Which of 12 chlorine-doped crystals has a change in volume per atom of -0.997 %, within 0.200 %? To answer this, we calculated the change in volume per atom of the candidates one at a time, with PBEsol in the unnamed code. For each of the candidates, the distance to the site's neighbours is available from previous calculations, as shown below.

| candidate | crystal structure | defect | mean distance to neighbours (Å) |
|---|---|---|---|
| TlAg2I3 | Cmcm | Cl-doped, cell of 24 atoms | 2.528 |
| TiSnSe | P3m1 | Cl-doped, cell of 27 atoms | 2.391 |
| MgCdHgTe3 | P3m1 | Cl-doped, cell of 48 atoms | 2.982 |
| Cd7HgTe2Se6 | Amm2 | Cl-doped, cell of 32 atoms | 2.805 |
| ScIn2Cu3O6 | C2/m | Cl-doped, cell of 36 atoms | 2.181 |
| Sc2O3 | C2/m | Cl-doped, cell of 30 atoms | 2.511 |
| CuAsS | Pnma | Cl-doped, cell of 24 atoms | 2.509 |
| GdTaO4 | C2/c | Cl-doped, cell of 24 atoms | 2.428 |
| AlMoB | Cmcm | Cl-doped, cell of 30 atoms | 2.165 |
| Ti4TaAl2C3 | R3m | Cl-doped, cell of 40 atoms | 2.268 |
| Ir3S8 | R-3 | Cl-doped, cell of 33 atoms | 2.488 |
| SiC | zinc blende | Cl-doped, cell of 54 atoms | 2.336 |

For chlorine-doped crystals, previous results indicate that the change in volume per atom tends to be smaller where the distance to the site's neighbours is larger, and the choice of the next candidate followed this trend.

We began with Cl-doped TiSnSe and obtained a change in volume per atom of -0.122 %. Since the value lay above the target, the next candidate was Cl-doped Ir3S8, which has a larger distance to the site's neighbours of 2.488 Å, and its calculation returned 0.980 %. The result for Cl-doped Ir3S8 moved away from the target, contrary to the rule of thumb, so the distance to the site's neighbours is evidently not all that counts. We continued the search from there. With the value above the target, we moved to Cl-doped Cd7HgTe2Se6, whose distance to the site's neighbours of 2.805 Å is larger, and found 1.242 %. With Cl-doped Cd7HgTe2Se6, the result moved away from the target instead of toward it, a reminder that the distance to the site's neighbours does not decide everything. The search continued. With the value above the target, we moved to Cl-doped MgCdHgTe3, whose distance to the site's neighbours of 2.982 Å is larger, and found -1.006 %. With this result the sought crystal had been found, and no further candidates were examined.